This section identifies which of 11 films that contain selenium reaches an electron affinity of 3.0 eV to within 0.1 eV. Each candidate is calculated in turn with RPBE in GPAW. Structural relaxation had been carried out with PBE before the present calculations.

Earlier calculations provide the band gap of each candidate, listed as follows.

```json
[
  {"candidate": "HgCdSe2(11-20)", "crystal structure": "P3m1", "film": "8.8 Å", "band gap (eV)": 1.163},
  {"candidate": "ZrSnSe4(110)", "crystal structure": "Imma", "film": "5.4 Å", "band gap (eV)": 0.678},
  {"candidate": "Ge3TeSeS(010)", "crystal structure": "Cm", "film": "6.0 Å", "band gap (eV)": 0.859},
  {"candidate": "Cs3Na6B3Se2O7(100)", "crystal structure": "–", "film": "9 Å, Se at the surface", "band gap (eV)": 1.652},
  {"candidate": "Ge2Sn2Te3Se(010)", "crystal structure": "Cm", "film": "4.3 Å", "band gap (eV)": 0.849},
  {"candidate": "HgSe(110)", "crystal structure": "zinc blende", "film": "4.4 Å", "band gap (eV)": 1.343},
  {"candidate": "ZnCdSe2(11-20)", "crystal structure": "R3m", "film": "16.8 Å", "band gap (eV)": 1.289},
  {"candidate": "InCuSeS(11-20)", "crystal structure": "R3m", "film": "6.0 Å", "band gap (eV)": 0.430},
  {"candidate": "Pb2SeS(11-20)", "crystal structure": "R-3m", "film": "8.6 Å", "band gap (eV)": 1.365},
  {"candidate": "Zn2SeS(11-20)", "crystal structure": "P3m1", "film": "5.9 Å", "band gap (eV)": 2.546},
  {"candidate": "ZnBeSe2(11-20)", "crystal structure": "P3m1", "film": "7.7 Å", "band gap (eV)": 2.818}
]
```

Earlier results for films that contain selenium show that those with a larger band gap mostly have a smaller electron affinity. This guides the choice of candidates.

We start with HgCdSe2(11-20), which gives 4.4 eV.

Since the result exceeds the target, the next candidate has a larger band gap. This is Zn2SeS(11-20) (2.546 eV), which gives 3.4 eV.

The value is too high. We therefore turn to ZnBeSe2(11-20), whose band gap is larger at 2.818 eV, and obtain 3.0 eV.

This crystal is therefore the one sought, found after three runs.